The aim here is to find the pressure at which InAgMo2O8 (I-4) has a minimum direct gap of 2.50 eV, within 0.03 eV, using HSE06@PBE calculations in GPAW. Structural relaxation was carried out separately, using PBE, before the properties were calculated. Calculations can be carried out only at 0, 5, 10, 15 and 20 GPa, so any answer is restricted to these settings.

A first calculation at 10 GPa returns 2.39 eV. The result falls short of the target. To establish the direction, a further run is made at 5 GPa, returning 2.51 eV. This lies within the tolerance, so the search ends. Between the runs made, the value of 2.50 eV itself would be reached at approximately 5.42 GPa.